## Candidates among crystals that contain lithium for a required volume per atom

Among 10 crystals that contain lithium, the one with a volume per atom of 15.5 Å³, within 0.5 Å³, was sought. The volume per atom was calculated for one candidate at a time with MACE-MPA-0 in MACE 0.3.16. The following table gives the known mean atomic mass of every candidate.

\begin{tabular}{lrr}
\hline
candidate & structure & mean atomic mass (u) \\
\hline
Li2LuIn & Heusler & 76 \\
LiTi2Se4 & spinel & 60 \\
LiLu4AlS8 & F-43m & 71 \\
NaLiO & P6\_3/mmc & 15 \\
LiNb2O5 & Pmmn & 34 \\
CaLi2MgAsPO8 & P3 & 22 \\
Li3Zn2 & R-3m & 30 \\
LiInAsCl & R3m & 58 \\
Li6Se2ICl & P4/mmm & 36 \\
Li4Zn4As3P & P-43m & 45 \\
\hline
\end{tabular}

Among crystals that contain lithium, a higher mean atomic mass has been found in earlier results to go mostly with a larger volume per atom, and the choice of candidates was guided accordingly.

A value of 11.3 Å³ was obtained for the first candidate, CaLi2MgAsPO8.

As the value fell short of the target, Li6Se2ICl, whose mean atomic mass is higher at 36 u, was calculated next and gave 23.0 Å³.

A straight line through the last two results places the target at a mean atomic mass of about 27 u. Of the remaining candidates, Li3Zn2 comes nearest (30 u), and it gave 15.3 Å³.

With this, the sought crystal was found after three runs in total.